Target for this search: an electron affinity of 4.67 eV, within 0.10 eV, among 11 films with (100) faces. Candidates are calculated in turn with r2SCAN in GPAW 26.7.0. Each candidate's band gap, taken from earlier calculations, appears in the following table.

```
candidate        crystal structure             film  band gap (eV)
Al3Ga2Sb5(100)                Imm2            6.5 Å            0.3
SiGe(100)                     Ama2  5.9 Å, H-capped            1.7
Al2BAsP2(100)                 Imm2            5.5 Å            0.5
Tl2CdGeTe4(100)              I-42m            4.2 Å            0.8
SnPbTeS(100)                  Pmmn            4.4 Å            1.0
InHO2(100)                  Pmn2_1           10.0 Å            2.2
Mg5Te3Se2(100)                C2/m           13.7 Å            1.8
CsAuO(100)                    Cmcm           11.6 Å            1.6
In3As2P(100)                  Imm2            8.5 Å            1.3
Hf2N2O(100)                   C2/m           17.7 Å            2.4
SrHBr(100)                  P4/nmm            8.4 Å            4.5
```

Guiding the choice is a rule from earlier results for films with (100) faces: as band gap rises, electron affinity mostly falls. Starting with SnPbTeS(100), the calculation gives 3.48 eV. Since the result is too low, Al3Ga2Sb5(100) is chosen next for its smaller band gap of 0.3 eV, and it gives 4.74 eV. This crystal is the one that was looked for, and the search ends here.